Sought: the biaxial strain in its plane at which the electron affinity of WMoS4 (single layer) reaches 4.072 eV, within 0.010 eV. This is answered by calculations with PBE in GPAW. No settings other than -1, -0.5, 0, +0.5 and +1 % are available for runs.

A first run at 0 % gives 4.145 eV.

The result exceeds the target. To learn the direction, a second run is made at +0.5 %. It gives 4.219 eV.

A linear estimate from the last two runs puts the target near -0.49 %. The closest setting available is -0.5 %, which gives 4.072 eV.

This result lies within the tolerance, so no further runs are needed. Total: three runs.